## Finding the strain along a shortest lattice vector under uniaxial stress that gives WMoTe4 (single layer) a wanted mean nearest-neighbour distance

We want to find the strain along a shortest lattice vector under uniaxial stress at which the mean nearest-neighbour distance of WMoTe4 (single layer) reaches 2.7492 Å, within 0.0005 Å. To answer this, we run calculations with PBEsol in SIESTA. For this question, the available settings are -2, -1, 0, +1 and +2 %, and we cannot compute any values in between.

We start at 0 % and obtain 2.7540 Å. So far the result is too high. We know that stretching a crystal usually moves its atoms apart. This points to -2 %, which yields 2.7490 Å. This lies within the tolerance of the target, so the search ends after two runs. If we interpolate between the runs, we find that exactly 2.7492 Å lies at about -1.92 %.